Finding the shear strain between [100] and [010] at which Mg7ZnO8 (P2/m) reaches a wanted mean nearest-neighbour distance

I want the shear strain between [100] and [010] at which Mg7ZnO8 (P2/m) has a mean nearest-neighbour distance of 2.091 Å, to within 0.001 Å. To find it, I run rigid-ion Morse calculations in LAMMPS. The settings available to me are 0, +1.2, +2.4 and +3.6 %, and nothing in between.

I start at +1.2 %, which gives 2.105 Å.

The value is above the target. To learn which direction lowers it, I run a second point at +3.6 % and get 2.091 Å.

With this I have met the target of 2.091 Å after two runs.